**Search among crystals of two elements for a target volume per atom**

From a set of 13 crystals of two elements, a crystal with a volume per atom of 13.75 Å³, allowing a deviation of 0.50 Å³, is to be found. Each candidate is calculated individually in MACE at the MACE-MPA-0 level.

Before the search, the mean atomic mass of each candidate is already available, as shown in the following table.

| candidate | structure | mean atomic mass (u) |
|---|---|---|
| VP | NiAs type | 41 |
| PdO | rock salt | 61 |
| AlCo | Pmmn | 43 |
| Fe4O5 | Cmcm | 34 |
| TiFe2 | P6_3/mmc | 53 |
| NiCu3 | Cu3Au type | 62 |
| Nb2C | Pnma | 66 |
| InTe | CsCl type | 121 |
| Ag2Pb | P6/mmm | 141 |
| Hf3N2 | R3m | 113 |
| V3N | P6_322 | 42 |
| VTe | Cmcm | 89 |
| Co3W | P6_3/mmc | 90 |

Earlier results for crystals of two elements show that those with a higher mean atomic mass mostly have a larger volume per atom. This is used to guide the choice of candidates.

1. The search starts with VP, which gives 13.18 Å³.
2. The last result falls short of the target. A candidate with a higher mean atomic mass is therefore calculated: AlCo (43 u), which yields 12.33 Å³.
3. The calculation of AlCo does not follow the rule of thumb, as the result moved away from the target. Other factors besides the mean atomic mass are thus involved, and the search continues. A higher mean atomic mass is sought in the next candidate because the last result lies below the target. This leads to TiFe2, with 53 u, which gives 12.91 Å³.
4. A linear estimate from the last two results places the target near a mean atomic mass of 67 u. The closest remaining candidate is Nb2C, at 66 u, which yields 14.00 Å³.

With this result inside the tolerance, the crystal is identified as the one sought, after four runs.